# Locating a wanted bulk modulus among crystals of space group P6/mmm

Among 17 crystals of space group P6/mmm, the search looks for a bulk modulus of 160.5 GPa, within 5.0 GPa. Each candidate receives its own calculation with MACE-MPA-0 in MACE.

The following table gives the mean nearest-neighbour distance of each candidate from earlier calculations.

| candidate | mean nearest-neighbour distance (Å) |
|---|---|
| GaIr3Ge2 | 2.57 |
| LuAl5 | 2.78 |
| GdRu3Si2 | 2.56 |
| LaDyRu6B4 | 2.34 |
| ThNi2 | 2.59 |
| GaCo3Ge2 | 2.42 |
| CoRuSn2 | 2.65 |
| HfCo6Si6 | 2.36 |
| GaRh3Ge2 | 2.55 |
| Li2LaAl3 | 2.80 |
| YMn6Si4Ge2 | 2.49 |
| ScZn5 | 2.63 |
| HoB2 | 2.14 |
| CoCu2Ag | 2.54 |
| CdCo6Ge6 | 2.45 |
| MgCo6Sn6 | 2.66 |
| TaMn2B6 | 1.92 |

Earlier results for crystals of space group P6/mmm show that those with a larger mean nearest-neighbour distance mostly have a lower bulk modulus. This guides the choice of candidates.

1. Starting with LuAl5, the search obtains 78.8 GPa.
2. The value is too low, so GaCo3Ge2, with a smaller mean nearest-neighbour distance of 2.42 Å, comes next and gives 157.3 GPa.

This matches the target of 160.5 GPa, and the search ends after two runs.